## The pressure at which LaYO3 (P3m1) reaches a given lattice parameter a

Using LDA in CP2K 2026.2, we look for the pressure that gives LaYO3 (P3m1) a lattice parameter a of 3.7618 Å, within 0.0040 Å. Only a discrete set of settings can be examined here, namely 0, 5, 10 and 20 GPa.

The search starts at 20 GPa, where the calculation gives 3.6850 Å. The value so far is too low. Since pressure usually shortens the lattice parameters, the next setting lies on the side that corrects this, and it is 10 GPa. It gives 3.7164 Å. A straight line through the last two points meets the target at about -4.5 GPa. The nearest available setting, 0 GPa, yields 3.7610 Å. With this result inside the tolerance, the search is complete. It took three runs.